Calculations with PET-MAD-S 1.6 in UPET, performed for one candidate at a time, were used to find which of 16 crystals of space group P3m1 has a minimum optical phonon frequency of 47.8 cm⁻¹, within 3.0 cm⁻¹. For each candidate, the table below lists the bulk modulus from earlier calculations.

```
candidate    bulk modulus (GPa)
SiPbC2                    146.0
Ta3NbC2                   240.0
Zn5Hg3SeS7                 64.5
La2InAu2Ge                 72.6
GaIn5Sb6                   44.0
ZnCdTeSe                   46.8
Nb2V2CN3                  287.1
ZrV5CN5                   273.6
Mg4TeSeS2                  48.1
Si3Ge2PbC2                 88.3
Si6Ge9Sn                   71.2
BaZn2TeC                   56.2
AlInBiAs                   49.7
K2Sn2CS                    33.1
Mg2Hg4Se3S3                50.2
LaAlGaSb3                  41.3
```

The choice of the next candidate was based on earlier results for crystals of space group P3m1, in which a higher bulk modulus mostly accompanies a higher minimum optical phonon frequency. For Zn5Hg3SeS7, the first candidate, the calculated minimum optical phonon frequency is 16.8 cm⁻¹. With the value below the target, we turned to SiPbC2, whose bulk modulus is higher at 146.0 GPa, giving 53.1 cm⁻¹. With the value above the target, we turned to La2InAu2Ge, whose bulk modulus is lower at 72.6 GPa, giving 48.7 cm⁻¹. The search among crystals stopped here, with the sought crystal identified after three runs.